This section describes a search: at which pressure does the minimum direct gap of MgIn2O4 (spinel) come to 2.030 eV, within 0.020 eV? The calculations were done with LDA, using SIESTA 5.4.2. We took the structures as relaxed with PBEsol and did not relax them again. Keep in mind that calculations can be run only at 0, 5, 10 and 15 GPa, so the answer has to be one of these settings.

The search begins at 0 GPa, with a result of 1.871 eV. Because the first run already sat at the end of the range and came out too low, every remaining setting lies on one side of it. We therefore continued with 10 GPa and obtained 2.190 eV.

A straight line through the last two runs reaches the target at about 5.0 GPa. The nearest available setting is 5 GPa, which gives 2.039 eV. The result lies within the tolerance, which completes the search after three runs.